Among 10 crystals that contain cadmium, we look for one whose formation energy equals −1.64 eV/atom, within 0.04 eV/atom, calculating one candidate after another with PBEsol in VASP 6.6.1. Earlier calculations provide the following values of the mean nearest-neighbour distance for the candidates.

| candidate | structure | mean nearest-neighbour distance (Å) |
|---|---|---|
| Cd2PbS3 | I-4m2 | 2.58 |
| Cd10TeSe8S | Cm | 2.62 |
| CdPbSeS | I-4m2 | 2.73 |
| CdCl2 | Pnnm | 2.60 |
| Cr2CdTe4 | spinel | 2.72 |
| NaLaZn2Cd2P4 | Pm | 2.58 |
| Ga2CdO4 | R3m | 1.96 |
| CdZnS2 | P-4m2 | 2.38 |
| K2Cd2O3 | P2_1/c | 2.31 |
| CdHg | WC type | 2.99 |

For crystals that contain cadmium, earlier results indicate that the mean nearest-neighbour distance and the formation energy mostly rise together. The search therefore picks candidates by their mean nearest-neighbour distance.

First, we calculate Cd2PbS3 and obtain −0.48 eV/atom. Too high, so we turn to K2Cd2O3, whose mean nearest-neighbour distance of 2.31 Å is smaller. It gives −1.16 eV/atom. This is too high, so the next candidate has a smaller mean nearest-neighbour distance: Ga2CdO4, at 1.96 Å. It gives −1.66 eV/atom. This meets the target of −1.64 eV/atom, and the search stops after three runs.